This section determines the biaxial strain in the (111) plane at which the strain normal to the plane of C (diamond) reaches 0.158 %, within 0.030 %, using LDA calculations in GPAW. Runs can be carried out at -2.4, -1.2, +1.2 and +2.4 %, and at no other setting.

A first calculation at +1.2 % yields -0.135 %.

The value obtained so far is too low. Since a crystal that is stretched in a plane usually gets thinner across it, the next run uses -1.2 %, which gives 0.143 %.

This satisfies the tolerance, which concludes the search.